**Zn2Cd3HgS6 (Cm): dependence of the mean nearest-neighbour distance on strain along [100] under uniaxial stress**

The aim is to find the strain along [100] under uniaxial stress at which the mean nearest-neighbour distance of Zn2Cd3HgS6 (Cm) equals 2.443 Å to within 0.001 Å. Calculations were performed with PBE in VASP 6.6.1. Calculations are available only at -1.2, 0, +1.2 and +2.4 %.

The search starts at +1.2 %, with a result of 2.451 Å. It is known that stretching a crystal usually moves its atoms apart. As the value so far is too high, the next run used 0 % and yielded 2.447 Å. A straight line through the last two runs reaches the target at about -1.2 %. The nearest available setting is -1.2 %, which gives 2.443 Å. The deviation from the target of 2.443 Å is within the tolerance, and the search ends after three runs.